Using CHGNet 0.3.0 as run in the chgnet package, calculations are performed for Li2Te (antifluorite) at several values of the pressure until its volume per atom lies within 0.20 Å³ of 21.57 Å³. It should be kept in mind that the runs are restricted to the settings 0, 2, 4 and 6 GPa.

The search begins at 0 GPa, where the result is 22.93 Å³. So far the value is too high. Since pressure lowers the volume per atom, the next setting should lie on the side that corrects this, and 4 GPa was chosen. It gave 20.49 Å³.

The last two runs define a straight line that crosses the target at about 2.2 GPa. Of the available settings, 2 GPa is closest, and it yields 21.48 Å³. This result lies close enough to the target, so no further runs are needed.